### Finding the pressure that gives Si3Ge2Sn3 (R3m) the wanted change in volume per atom

Question: which pressure brings the change in volume per atom of Si3Ge2Sn3 (R3m) to -0.8 %, within 0.1 %? We use MACE-MPA-0 calculations in MACE to find out. You can run the calculation at 0.5, 1, 1.5 and 2 GPa, but at no other setting.

First we calculate at 1 GPa. This gives -1.5 %.

Too low. With only one run, the direction is unknown. So we try 0.5 GPa next and get -0.8 %.

We are close enough to -0.8 % now, so we stop. In total we made two runs.